### Finding the pressure that gives BaLa2TiO6 (R32) the lattice parameter a we want

The question here is simple: which pressure gives BaLa2TiO6 (R32) a lattice parameter a of 6.11 Å, to within 0.01 Å? We answer it step by step with PBE calculations in GPAW 26.7.0. We are limited to a fixed set of settings here, namely 0, 2, 4 and 8 GPa, so no other values can be chosen.

Starting at 2 GPa, we obtain 6.19 Å. At the moment the value is too high. It helps to recall that pressure usually shortens the lattice parameters. Following this, we choose 4 GPa, and the result is 6.16 Å. A straight line through the last two runs reaches the target at about 7.3 GPa. The nearest setting available is 8 GPa, which gives 6.12 Å. The result is close enough to the target value of 6.11 Å, so no further runs are needed.

For reference, here are all of the runs from this example, in the order we made them.

| pressure (GPa) | a (Å) |
|---|---|
| 2 | 6.19 |
| 4 | 6.16 |
| 8 | 6.12 |